Calculations with PET-MAD-S 1.6, run in UPET 0.3.1, can tell us at which share of Ru replaced by Co the transverse speed of sound of AlRu (CsCl type) comes to 3.81 km/s, within a tolerance of 0.07 km/s. The calculations can only be carried out at a fixed set of settings, namely 0, 25, 50, 75 and 100 %.

The first run, at 25 %, gives 4.00 km/s. The value is above the target, but from one run we cannot yet tell which way the setting should change. A second run at 0 % gives 3.67 km/s. Here the search comes up empty. The results for 0 % and 25 % lie on either side of 3.81 km/s, and there is no setting between them to try. Neither is within the tolerance, though 0 % is the closer one, with 3.67 km/s. Joining the two results with a straight line gives an estimate of about 11 %.